# Finding the share of Sr replaced by Ba at which SrS (rock salt) reaches a target mean nearest-neighbour distance

The task is to bring the mean nearest-neighbour distance of SrS (rock salt) to 3.182 Å, within 0.010 Å, by changing the share of Sr replaced by Ba. Each run is a PBE calculation in GPAW. We can only run the calculation at 0, 25, 75 and 100 %. No other settings are available.

The first run, at 0 %, gives 3.030 Å.

The first run already sat at an end of the range and came out too low. So the search can only move in one direction. We try 25 % next. It gives 3.086 Å.

Fit a straight line to the last two points. It predicts the target at about 68 %. So we try 75 %, which gives 3.181 Å.

It is within the tolerance. So three runs were enough to reach the target.